**Target elastic constant C11 among crystals of space group P-3m1 that contain oxygen**

Candidates are taken from 11 crystals of space group P-3m1 that contain oxygen and calculated one by one with MACE at the MACE-MPA-0 level, until one has an elastic constant C11 within 10.00 GPa of 67.77 GPa.

The formation energy of each candidate is known from earlier calculations:

```
candidate    formation energy (eV/atom)
BaSr2Ti3O9                       -3.267
LaYAl2O6                         -3.292
AlGaAg2O4                        -1.727
BaAu2SnO4                        -1.115
Sr2Li2Mg2O5                      -2.456
LaScAl2O6                        -3.255
Ca2Li2Mg2O5                      -2.627
Ba2Li2Mg2O5                      -2.257
YScAl2O6                         -3.377
NaAu3O2                          -0.315
Zr2GeO6                          -2.698
```

In earlier results for crystals of space group P-3m1 that contain oxygen, formation energy and elastic constant C11 mostly move in opposite directions: a higher formation energy means a lower elastic constant C11. This informs which candidate is tried.

Candidate 1: Ba2Li2Mg2O5, result 109.26 GPa.

Too high. Next candidate with a higher formation energy: BaAu2SnO4 (-1.115 eV/atom), result 62.67 GPa.

The crystal sought has been found, after two runs.